Finding the right biaxial strain in the (001) plane for a target mean nearest-neighbour distance in TiSi (Pnma)

Using HSE06 in the unnamed code, I looked for the biaxial strain in the (001) plane at which the mean nearest-neighbour distance of TiSi (Pnma) equals 2.4696 Å to within 0.0005 Å. Only the following settings could be computed: -0.5, 0, +0.5 and +1 %.

The first calculation, at 0 %, comes out at 2.4666 Å. So far the value was too low. It is well established that stretching a crystal usually moves its atoms apart, so the next setting to try was +1 %, and it gave 2.4734 Å. Fitting a straight line to the last two runs points to about +0.44 %. The nearest setting, +0.5 %, gives 2.4699 Å. This falls within the tolerance, and I stopped there.